The task is to find, among 14 films that contain gallium, one whose electron affinity is 4.27 eV to within 0.02 eV. Each candidate is calculated separately with LDA in SIESTA 5.4.2. The crystal structures were relaxed beforehand with PBEsol. Earlier calculations give the band gap of each candidate, as listed in the table below.

| candidate | crystal structure | film | band gap (eV) |
|---|---|---|---|
| GaAlAs2(11-20) | R3m | 8.0 Å | 1.0 |
| Ga3AsN2(100) | Imm2 | 6.9 Å | 1.3 |
| AlGa2N3(11-20) | P3m1 | 9.5 Å | 2.0 |
| Ga2In3AsP4(010) | Imm2 | 8.1 Å | 0.9 |
| AlGa4InAs6(010) | Cm | 12.2 Å | 0.9 |
| Ga2AsP(11-20) | R3m | 3.9 Å | 1.7 |
| Li3Al2GaO6(100) | C2/m | 4.3 Å | 2.3 |
| Ga2AsCl(100) | Pmn2_1 | 4.0 Å | 1.2 |
| ScGaO3(11-20) | R3c | 7.7 Å | 2.8 |
| Ga4InP5(11-20) | R3m | 5.9 Å | 0.4 |
| AlGaAsN(11-20) | P3m1 | 5.3 Å | 0.8 |
| Ga5SbP4(100) | I-4m2 | 7.9 Å | 0.5 |
| GaSb(110) | zinc blende | 8.6 Å | 0.5 |
| GaBP2(11-20) | P3m1 | 7.0 Å | 0.9 |

In films that contain gallium, as earlier results show, the electron affinity is mostly smaller where the band gap is larger. This points to which candidate to take. The first candidate is Ga4InP5(11-20), with an electron affinity of 5.04 eV. To bring the value down, we pick a crystal whose band gap is larger: Ga2AsP(11-20), at 1.7 eV. The result is 3.78 eV. The linear estimate from the last two results is a band gap of about 1.2 eV. Of the crystals left, Ga2AsCl(100), at 1.2 eV, is nearest, and it gives 4.15 eV. A straight line through the last two results puts the target at a band gap of about 1.0 eV. Among the remaining candidates, GaAlAs2(11-20) comes nearest, with 1.0 eV, and gives 4.26 eV. This crystal meets the target of 4.27 eV within the tolerance, so it is the one we wanted.